A target effective hole mass among crystals that contain gallium

Among 11 crystals that contain gallium, we search for one with an effective hole mass of 0.61 mₑ within 0.02 mₑ. Candidates are computed one by one using LAK in VASP.

From earlier calculations, the minimum direct gap of every candidate is already known and is given in the following table.

```
candidate    structure  minimum direct gap (eV)
GaInAsP          P-4m2                      1.0
GaN           wurtzite                      2.5
GaAgO2            R-3m                      2.3
AlGa2BN4            Pm                      3.7
Ga3AlN4          P-43m                      3.0
GaAs       zinc blende                      1.0
GaInP2           P-4m2                      1.6
GaIn3N4           P3m1                      0.5
Ga3As2P          I-4m2                      1.5
GaAlAs2          P-4m2                      1.7
GaP           wurtzite                      2.1
```

The choice of candidates relies on a trend from earlier results for crystals that contain gallium: a larger minimum direct gap mostly goes with a larger effective hole mass.

We begin with GaInAsP, obtaining 0.16 mₑ.

Since the value is too low, GaN is tried next, having a larger minimum direct gap of 2.5 eV. It yields 0.45 mₑ.

A straight line through the last two results puts the target at a minimum direct gap of about 3.3 eV. Closest among those left is Ga3AlN4 (3.0 eV), which gives 0.51 mₑ.

A larger minimum direct gap is needed, and AlGa2BN4 (3.7 eV) is calculated next, returning 0.60 mₑ.

This crystal is the one sought, and the search ends after four runs.